# Search among crystals of space group P6_322 for a target formation energy

Using r2SCAN in VASP 6.6.1, we calculate the formation energy of 9 crystals of space group P6_322 one by one until one reaches -0.851 eV/atom within 0.050 eV/atom.

The mean atomic mass is available for all candidates:

| candidate | mean atomic mass (u) |
|---|---|
| SiO2 | 20.0 |
| NbCu5 | 68.4 |
| Cu5W | 83.6 |
| Al5Mo | 38.5 |
| Pt3N | 149.8 |
| Ni3N | 47.5 |
| NbMo2N3 | 54.5 |
| Cu5Mo | 68.9 |
| NbAl5 | 38.0 |

The choice is guided by earlier results for crystals of space group P6_322: there, a higher mean atomic mass mostly means a higher formation energy.

Run 1, NbCu5: 0.181 eV/atom. Above target. The next candidate, NbAl5, has a lower mean atomic mass of 38.0 u and gives -0.235 eV/atom. Too high. We move to a lower mean atomic mass and take SiO2 (20.0 u), which gives -3.047 eV/atom. The search has ended without a match. The results so far and the search rule put the wanted mean atomic mass between 20.0 u and 38.0 u, but no untried candidate falls in that range. The closest result came from NbAl5, with -0.235 eV/atom.